Tuning the band gap of Si3Ge3N8 (C2) by changing the biaxial strain in the (010) plane

Our goal was a band gap of 2.65 eV, within 0.02 eV, for Si3Ge3N8 (C2). The question was which biaxial strain in the (010) plane gave this, and we found out by calculation with PBE in GPAW 26.7.0. We restricted ourselves to -1, 0, +1 and +2 %, because no calculations could be carried out at any other setting.

As a starting point we chose 0 %. The result was 2.77 eV.

We were above the target and did not yet know the direction, so we tested +2 %. The result was 2.54 eV.

A straight line through the last two runs reached the target at about +1.0 %. The nearest setting available was +1 %, which gave 2.66 eV.

That was close enough, and the search ended here.